Searching among crystals of space group P3m1 that contain nitrogen for a target density

Among 13 crystals of space group P3m1 that contain nitrogen, the aim is to find one with a density of 9.9 g/cm³, within 0.2 g/cm³, calculating one candidate at a time with MACE-MPA-0 in MACE.

The following table gives the known mean atomic mass of every candidate.

\begin{tabular}{lr}
\hline
candidate & mean atomic mass (u) \\
\hline
Ti2V3MoN6 & 36 \\
YAl4BN6 & 24 \\
GaB2PN2 & 25 \\
Ga4AsPN2 & 52 \\
ZrTiVN3 & 39 \\
YAlInN3 & 45 \\
HfNbCrN3 & 61 \\
GaInN2 & 53 \\
GaAl3N4 & 26 \\
NiSiN2 & 29 \\
TiMo3C3N & 48 \\
V3CrMoN5 & 37 \\
Al3As2N & 41 \\
\hline
\end{tabular}

As earlier results for crystals of space group P3m1 that contain nitrogen show, those with a higher mean atomic mass tend to have a higher density, which serves as a guide in choosing candidates.

1. Starting with Ti2V3MoN6, the calculation gives 6.4 g/cm³.
2. To bring the value up, the next candidate is HfNbCrN3, whose mean atomic mass is higher at 61 u. The result is 9.9 g/cm³.

This crystal is therefore the one that was sought.